**Searching crystals that contain zinc for a chosen minimum direct gap**

We have 8 crystals that contain zinc. We want one whose minimum direct gap is 4.048 eV, give or take 0.100 eV. Candidates are calculated one by one with optB88-vdW in Quantum ESPRESSO. Structural relaxation was done first, with PBEsol, not with the method used for the values here.

For each candidate we already have the mean atomic mass:

```
candidate    structure  mean atomic mass (u)
Ba2ZnWO6         Fm-3m                 61.99
ZnWO4             P2/c                 52.20
Ba2ZnMoO6        Fm-3m                 53.20
Ba2ZnTeO6        Fm-3m                 56.36
ZnCO3             R-3c                 25.08
ZnS        zinc blende                 48.72
Zn3TeSeS          Imm2                 72.46
Mg4ZnO5           I4/m                 24.26
```

Among crystals that contain zinc, a higher mean atomic mass mostly goes with a smaller minimum direct gap. We use this to choose the next candidate. First up is Ba2ZnTeO6, with a result of 0.761 eV. A lower mean atomic mass should bring the value up. So we try Mg4ZnO5, at 24.26 u. The result is 4.064 eV. This crystal meets the target of 4.048 eV. The search is complete.